### Finding the right biaxial strain in the (10-10) plane for a chosen mean nearest-neighbour distance in SiGe2Sn (R3m)

For SiGe2Sn (R3m), the aim is a mean nearest-neighbour distance of 2.4788 Å, within 0.0010 Å. The question is what biaxial strain in the (10-10) plane gets there, and PBEsol calculations in VASP 6.6.1 answer it. Here the choice is restricted: a run can be set up at -1, -0.5, 0, +0.5 and +1 %, but nowhere else.

To begin with, a calculation at 0 % yields 2.4757 Å. The result so far is too low, and physics points the way: stretching a crystal usually moves its atoms apart. Moving accordingly to +1 % gives 2.4862 Å.

A straight line through the last two runs reaches the target at about +0.30 %. The nearest available setting is +0.5 %, which gives 2.4809 Å. Here the search comes up empty. Results for the neighbouring settings 0 % and +0.5 % enclose the target of 2.4788 Å, but both miss the tolerance. Closest is +0.5 %, at 2.4809 Å, and a straight line between the two results meets the target near +0.30 %.